The aim is to find the pressure for which Al2CoCu (P4/mmm) has a maximum zone-centre phonon frequency without LO shift of 381 cm⁻¹, to within 3 cm⁻¹. Calculations with PBE, carried out in VASP 6.6.1, serve this purpose. For this purpose, computations are limited to the values 0, 2, 4 and 8 GPa.

A first calculation is carried out at 0 GPa and returns 359 cm⁻¹. A result below the target at the outermost setting leaves only one direction open for the search. The calculation proceeds to 4 GPa, which gives 374 cm⁻¹. The last step went in the right direction but not far enough. The next run is therefore made at 8 GPa, further along, and gives 387 cm⁻¹. The target of 381 cm⁻¹ is bracketed by the results for 4 GPa and 8 GPa, which are neighbours among the available settings, and neither is within the tolerance. The setting 8 GPa comes nearest, with 387 cm⁻¹, and a straight-line interpolation suggests that the target corresponds to about 6.2 GPa.